Using PBEsol in SIESTA 5.4.2, we calculate the ionisation energy of 9 films with (100) faces one at a time until one lies within 0.1 eV of 5.6 eV. The crystal structures were relaxed with HSE06 before these calculations. Previous calculations provide the band gap of each candidate. The table lists them.

```
candidate         crystal structure    film  band gap (eV)
BaY2NiO5(100)                  Immm   7.5 Å           0.45
Ag2SiSe3(100)                Cmc2_1  12.0 Å           1.24
GaAg2BS4(100)                   I-4  11.0 Å           1.16
InAg2BS4(100)                   I-4  11.1 Å           1.33
Zn3Hg2Se5(100)                 Imm2   6.2 Å           1.59
MgSn2Pb2Se5(100)               Imm2   8.3 Å           1.06
LaZnPO(100)                  P4/nmm  12.0 Å           1.17
CdAg2SiTe4(100)               I-42m   9.4 Å           0.50
Sr2MgSb2(100)                Cmc2_1   4.7 Å           0.75
```

Within films with (100) faces, earlier results show that the ionisation energy is mostly higher when the band gap is larger. Candidates are chosen with this in mind.

The search begins with InAg2BS4(100), which gives 5.0 eV.

The value is too low. Zn3Hg2Se5(100), with a larger band gap of 1.59 eV, comes next and gives 5.6 eV.

This crystal is the one that was looked for, and the search ends.